The aim is to find, among 9 crystals of space group R3m that contain selenium, one with a lattice parameter a of 4.528 Å, within 0.020 Å. We calculate the lattice parameter a for one candidate at a time with revPBE+D3(BJ) in SIESTA 5.4.2. We already have the mean atomic mass for all candidates, as shown here:

```
candidate   mean atomic mass (u)
SrMgTeSe                    79.6
CdHg4Te4Se                 150.4
CaMgTeSe                    67.7
ZnHg4Te4Se                 145.7
BaMgTeSe                    92.1
Ga2TeSe                     86.5
MgHg4Te4Se                 141.6
BiSbTe2Se                  133.0
BeHg4Te4Se                 140.1
```

In earlier results for crystals of space group R3m that contain selenium, the ones with a higher mean atomic mass have mostly had a larger lattice parameter a too. We use this to pick the next candidate.

1. We start with SrMgTeSe, which gives 4.264 Å.
2. The result is below the target, so the next candidate should have a higher mean atomic mass. BiSbTe2Se, with 133.0 u, comes out at 4.265 Å.
3. That is too low, so next comes a crystal with a higher mean atomic mass: CdHg4Te4Se, at 150.4 u. It gives 4.577 Å.
4. A linear estimate from the last two results points to a mean atomic mass of about 147.7 u. The closest remaining candidate is ZnHg4Te4Se, at 145.7 u, and it gives 4.522 Å.

This crystal is the one we were after, and the search ends.